The task is to find, among 12 crystals of space group Cm, one whose band gap is 0.31 eV within 0.03 eV. Candidates are calculated one by one with LDA, using CP2K 2026.2. Each candidate has a formation energy known from earlier calculations. These values appear in the following table.

```
candidate     formation energy (eV/atom)
SiC                               0.4512
In4Se3S                          −0.5276
Al5InSb4As2                      −0.2401
Zn2AlAgSO3                       −1.5606
GeSnSb4Te2S6                     −0.2771
GaInN2                           −0.4520
Bi4Te3Se3                        −0.1847
ScIn2BN4                         −0.6170
Ge3TeSeS                         −0.1970
Ga3AlN4                          −1.0474
Ni2AsPSe6                        −0.1153
InTlN2                            0.2316
```

Previous results for crystals of space group Cm indicate that a higher formation energy mostly comes with a smaller band gap. Candidates are chosen with this in mind.

1. For SiC, the first candidate, the calculation gives 0.00 eV.
2. Since the value falls short of the target, the search moves to InTlN2, whose formation energy of 0.2316 eV/atom is lower. Its result is 0.00 eV.
3. The result lies below the target. The next candidate therefore has a lower formation energy, namely Ni2AsPSe6 at −0.1153 eV/atom, and gives 0.00 eV.
4. With the last value too low, GeSnSb4Te2S6 is taken next, as its formation energy (−0.2771 eV/atom) is lower. The calculation yields 0.00 eV.
5. Below the target as it is, this result calls for a crystal with a lower formation energy. The choice falls on In4Se3S, with −0.5276 eV/atom, which gives 0.33 eV.

That matches the target of 0.31 eV within the tolerance, so this is the crystal that was looked for.